Among 12 crystals that contain scandium, a crystal is sought whose minimum direct gap is 3.7 eV, within 0.1 eV. Each candidate is calculated in turn with LDA, using CP2K. The structures used were those relaxed previously with r2SCAN, a separate method.

For all candidates the mean atomic mass is known in advance, as listed here.

| candidate | structure | mean atomic mass (u) |
|---|---|---|
| Sc3Al3In2N8 | Cm | 35 |
| YSc2Al2N5 | C2/m | 30 |
| YSc2GaN4 | R-3m | 38 |
| ScAlIn2N4 | C2/m | 45 |
| YScInN3 | I4mm | 48 |
| Sc2CdO4 | spinel | 38 |
| Y6ScGaN8 | P2/m | 48 |
| ScGa3O6 | Cm | 35 |
| ScAl3N4 | Pm | 23 |
| ScIn2N3 | P3m1 | 53 |
| YScAl2O6 | P-3m1 | 28 |
| YScIn2N4 | C2/m | 52 |

Within crystals that contain scandium, earlier data show that crystals with a higher mean atomic mass mostly have a smaller minimum direct gap. This is used to direct the search.

The calculation for Y6ScGaN8, the first candidate, gives a minimum direct gap of 0.2 eV.

The value lies below the target. The next candidate has a lower mean atomic mass: ScAl3N4, at 23 u, which gives 3.7 eV.

With the target at 3.7 eV, this result is close enough, and the search concludes with this crystal.